A wanted mean nearest-neighbour distance for Na4CuPdF8 (P-1) by adjusting the biaxial strain in the (001) plane

At which biaxial strain in the (001) plane does the mean nearest-neighbour distance of Na4CuPdF8 (P-1) reach 2.024 Å, within 0.001 Å? Runs with PBEsol in the unnamed code answer this. The choice is limited to -1.2, 0, +1.2 and +2.4 %, since calculations are possible at these settings and at no others.

The search begins at +2.4 %, with a result of 2.041 Å.

It is known that stretching a crystal usually moves its atoms apart. Because the current value is too high, the next run used +1.2 % and obtained 2.037 Å.

Right direction, too small a step. The next run, at -1.2 %, gives 2.024 Å.

This is within the tolerance. The search is complete after three runs.